## Screening films with (110) faces for a target electron affinity

Using PBE+D3(BJ) in GPAW 26.7.0, I calculate the electron affinity of 12 films with (110) faces one at a time until one reaches 5.2 eV within 0.1 eV. The geometries come from a prior relaxation carried out with PBEsol.

I list below the known band gap of the candidates, as obtained in earlier calculations.

| candidate | crystal structure | film | band gap (eV) |
|---|---|---|---|
| MgCdTe2(110) | I-42d | 11.4 Å | 1.94 |
| GeO2(110) | rutile | 12.5 Å | 1.38 |
| NaI(110) | rock salt | 6.8 Å | 2.97 |
| GaP(110) | zinc blende | 15.4 Å | 1.14 |
| Ga2AsP(110) | I-42d | 17.7 Å | 0.99 |
| Mg2Sn(110) | antifluorite | 4.8 Å | 0.53 |
| ZnSe(110) | – | 12 Å, Se at the surface | 1.79 |
| GaSb(110) | zinc blende | 4.3 Å | 0.94 |
| AlP(110) | zinc blende | 5.8 Å | 0.39 |
| K2SiF6(110) | Fm-3m | 11.5 Å | 6.89 |
| AlSb(110) | zinc blende | 8.7 Å | 0.74 |
| InCuSe2(110) | I-42d | 8.2 Å | 0.68 |

In earlier results for films with (110) faces, the electron affinity mostly went down when the band gap went up. This guides the search.

1. My first run is for Ga2AsP(110), and the result is 4.0 eV.
2. Below the target. A crystal with a smaller band gap comes next, AlP(110) with 0.39 eV, giving 5.2 eV.

That matches the target of 5.2 eV within the tolerance, and I stop after two runs.